**Finding the strain along [0001] under uniaxial stress that sets the band gap of WMoSeS3 (P3m1)**

We look for the strain along [0001] under uniaxial stress at which WMoSeS3 (P3m1) has a band gap of 1.11 eV, within 0.01 eV. The runs use HSE06@PBE in GPAW. Geometries were taken from an earlier relaxation with PBE+D3(BJ). Calculations exist for -4.5, -3, -1.5 and 0 % and for no other settings.

At 0 %, the first run gives 1.20 eV. The first run used an end setting and gave a value that was too high. Only settings on one side remain. The next is -1.5 %, which gives 1.12 eV. This is within the tolerance, so the search ends.